A screen of crystals of three elements by band gap

Among 11 crystals of three elements, we seek one whose band gap is 2.04 eV within 0.20 eV, calculating candidates one by one with PBE+D3 in SIESTA. For each candidate, the formation energy is known from earlier calculations and appears in the following table.

```
candidate         formation energy (eV/atom)
H4BrN (P-43m)                         -0.746
LuInO3 (C2/m)                         -2.640
LaSbO4 (Pbcn)                         -2.297
Zn7Se2S5 (I-4m2)                      -0.747
Na2CO3 (C2/m)                         -1.856
Rb4Cl3F (Pm-3m)                       -2.402
GaIn3P4 (P-43m)                       -0.283
In4SbP3 (P-43m)                       -0.174
AlGa5As6 (Cm)                         -0.381
MgAl2O4 (spinel)                      -3.079
MgZn2O3 (Cm)                          -2.005
```

Within crystals of three elements, those with a higher formation energy have mostly shown a smaller band gap in earlier results, and the selection follows this rule. Calculation starts with MgAl2O4, whose band gap comes out at 5.10 eV. A value that is too high calls for a higher formation energy, so Zn7Se2S5, whose formation energy is -0.747 eV/atom, is calculated next, giving 1.92 eV. This is the crystal that matches 2.04 eV, found after two runs.